Exercise: which of 14 films with (11-20) faces that contain sulfur has an ionisation energy of 6.2 eV, within 0.1 eV? The ionisation energy is calculated one candidate at a time with PBEsol in VASP. The band gap of each candidate is known from earlier calculations and is listed below.

| candidate | crystal structure | film | band gap (eV) |
|---|---|---|---|
| MgCd3Te2S2(11-20) | R3m | 6.5 Å | 1.7 |
| MgS(11-20) | wurtzite | 18.1 Å | 3.3 |
| Cd5TeSeS3(11-20) | R3m | 4.2 Å | 2.0 |
| MgPbSeS(11-20) | R3m | 6.0 Å | 0.9 |
| ZnIn4P4S(11-20) | R3m | 4.1 Å | 1.7 |
| ZnHgSeS(11-20) | P3m1 | 8.0 Å | 1.3 |
| Ga4CdAs4S(11-20) | R3m | 4.0 Å | 1.7 |
| Zn4SeS3(11-20) | P3m1 | 9.6 Å | 2.3 |
| ZnS(11-20) | wurtzite | 9.5 Å | 2.6 |
| NaS(11-20) | P6_3/mmc | 6.7 Å | 1.3 |
| MgCdSeS(11-20) | P3m1 | 6.2 Å | 2.3 |
| GeS(11-20) | R3m | 22.6 Å | 0.5 |
| Cd2HgS3(11-20) | P3m1 | 6.2 Å | 1.4 |
| ZnCdHgS3(11-20) | P3m1 | 4.0 Å | 1.9 |

For films with (11-20) faces that contain sulfur, earlier results indicate that the ionisation energy is mostly higher where the band gap is larger. The choice of candidates follows this trend.

We begin with Ga4CdAs4S(11-20) and obtain 5.3 eV.

The result falls short of the target. We therefore choose ZnS(11-20), whose band gap is larger (2.6 eV), and obtain 6.1 eV.

The result meets the target of 6.2 eV, so this is the crystal that was looked for.